Sought: which of 9 films that contain manganese has a net spin moment per atom of 1.65 μB, within 0.06 μB. The net spin moment per atom is calculated with WC in GPAW 26.7.0, one candidate at a time. Relaxation of the structures was done earlier, with PBEsol, a different method. Known density of states near the Fermi level of the candidates, from previous calculations:

\begin{tabular}{lrrr}
\hline
candidate & crystal structure & film & DOS within 0.2 eV of the Fermi level (states/eV per atom) \\
\hline
MnZn(110) & CsCl type & 4.2 Å & 1.42 \\
MnFe5(100) & C2/m & 3.4 Å & 1.41 \\
MnFeCo2(110) & – & 8 Å, Mn at the surface & 0.81 \\
MnFeSeS(11-20) & R3m & 5.2 Å & 0.76 \\
MnSi(001) & P2\_13 & 8.9 Å & 0.56 \\
BaMn2P2(101) & – & 7 Å, P at the surface & 0.78 \\
Y2Mn2AlSb(010) & Amm2 & 7.9 Å & 0.85 \\
MnCoNiPd(110) & Pmm2 & 8.5 Å & 0.98 \\
MnP(100) & Pnma & 5.1 Å & 0.74 \\
\hline
\end{tabular}

Among films that contain manganese, a higher density of states near the Fermi level has mostly gone with a larger net spin moment per atom in earlier results. The choice is guided by this.

The first candidate is MnSi(001), with a net spin moment per atom of 0.76 μB.

Since the last value falls short of the target, a candidate with a higher density of states near the Fermi level is chosen. MnCoNiPd(110) (0.98 states/eV per atom) gives 1.60 μB.

The target of 1.65 μB is met by this crystal. The search is complete after two runs.